Search over pressure for SnSiO4 (Pmma). Goal: mean nearest-neighbour distance = 1.684 Å within 0.001 Å. Runs: PET-MAD-S 1.6, UPET. Runs are available only at 0, 1.5, 3, 4.5 and 6 GPa.

The first calculation, at 0 GPa, gives 1.701 Å. The result is too high, and pressure usually brings the atoms closer together. That points to 3 GPa, which was run next and gives 1.689 Å. Estimate by straight line: 4.3 GPa. Next run at 4.5 GPa: 1.683 Å. That meets the tolerance. No further runs needed.

Summary of all runs above, oldest first:

```
pressure (GPa)  mean nearest-neighbour distance (Å)
0                                             1.701
3                                             1.689
4.5                                           1.683
```